The aim is to find the biaxial strain in the (0001) plane that brings the mean nearest-neighbour distance of Sb (R-3m) to 2.985 Å with a tolerance of 0.002 Å. Calculations are carried out at the vdW-DF-cx level in SIESTA 5.4.2. The settings considered here are limited to -2, -1, 0, +1 and +2 %.

At 0 %, the first run returns 2.958 Å. The result to date is too low. It is established that stretching a crystal usually moves its atoms apart, so the search continues with +2 %, for which a value of 2.984 Å is obtained. As this matches 2.985 Å within the tolerance, the procedure is complete after two runs.